At which biaxial strain in the (0001) plane does Ga3InS4 (P3m1) reach a minimum direct gap of 1.58 eV, within 0.03 eV? We settle this with r2SCAN+rVV10 calculations done in VASP. Only the settings -1, 0, +1 and +2 % are available for runs.

A first run at 0 % yields 1.79 eV.
The value is above the target. With only one point we cannot yet see the direction, so the next run was at -1 %, giving 2.02 eV.
A linear estimate from the two most recent runs gives about +0.9 %. The nearest available setting is +1 %, which yields 1.56 eV.
That meets the target of 1.58 eV within the tolerance, which ends the search after three runs.